The band gap across crystals that contain hafnium: finding a match to a target

The task is to find, among 10 crystals that contain hafnium, a crystal whose band gap is 1.111 eV to within 0.040 eV. Candidates are computed one by one with optB86b-vdW in VASP. Note for reference: the atomic positions and cells were relaxed with r2SCAN+D3(BJ) before these calculations were run. We already have the mean atomic mass for all candidates. These values are listed here.

<table>
<tr><th>candidate</th><th>mean atomic mass (u)</th></tr>
<tr><td>ZrHf3Te3Se3S2 (Cm)</td><td>109.2</td></tr>
<tr><td>HfW2MoSe4S4 (Pm)</td><td>90.5</td></tr>
<tr><td>ZrHf4Se8S2 (P3m1)</td><td>100.1</td></tr>
<tr><td>HfWSe2S2 (Pm)</td><td>97.4</td></tr>
<tr><td>ZrHf3Se3S5 (Cm)</td><td>85.3</td></tr>
<tr><td>HfSnTe3S (Pm)</td><td>118.7</td></tr>
<tr><td>Hf4TiSe8S2 (P3m1)</td><td>97.2</td></tr>
<tr><td>HfS2 (P6_3mc)</td><td>80.9</td></tr>
<tr><td>Hf4PtSe8S2 (P3m1)</td><td>107.0</td></tr>
<tr><td>HfS2 (CdI2 type)</td><td>80.9</td></tr>
</table>

Among crystals that contain hafnium, a higher mean atomic mass has mostly gone together with a smaller band gap in earlier results, and we use this to choose.

We calculate Hf4PtSe8S2 first and obtain 0.314 eV. That is too low, so next we take a crystal with a lower mean atomic mass: ZrHf3Se3S5, whose mean atomic mass is 85.3 u. It gives 0.563 eV. The value is below the target, so we turn to a crystal with a lower mean atomic mass. For HfS2 (P6_3mc), at 80.9 u, the result is 1.111 eV. The search is therefore over: this crystal meets the requirement.